Calculations with PBEsol in the unnamed plane-wave code are made for one candidate after another, to find which of 10 crystals that contain cobalt has a formation energy of -0.28 eV/atom within 0.06 eV/atom.

From earlier calculations, the candidates have the following values of mean nearest-neighbour distance.

```
candidate           mean nearest-neighbour distance (Å)
Ti2Co7Mo4 (R3m)                                    2.44
Sc2FeCoO6 (R3)                                     1.94
Co3Ni3Sn4S4 (Cm)                                   2.29
Nb2CoNi2Si4 (P3m1)                                 2.35
Co3Ni3Sn4TeS3 (Cm)                                 2.32
MnFe6Co (Amm2)                                     2.41
Al3CoRu2 (Cmmm)                                    2.51
TiNbCo8W2 (R3m)                                    2.43
In2Co (P4/mmm)                                     2.64
Li2FeCoO4 (P2/m)                                   1.98
```

The choice is guided by earlier results for crystals that contain cobalt: in these, a larger mean nearest-neighbour distance mostly accompanies a higher formation energy. The search begins with In2Co. Its formation energy is calculated as -0.01 eV/atom. The value lies above the target. The next candidate has a smaller mean nearest-neighbour distance: Ti2Co7Mo4, at 2.44 Å, which gives -0.19 eV/atom. From a straight line through the last two points, a mean nearest-neighbour distance of about 2.34 Å is expected to meet the target. Nb2CoNi2Si4 comes closest at 2.35 Å and gives -0.27 eV/atom. With the target at -0.28 eV/atom, this result is close enough, and the search concludes with this crystal.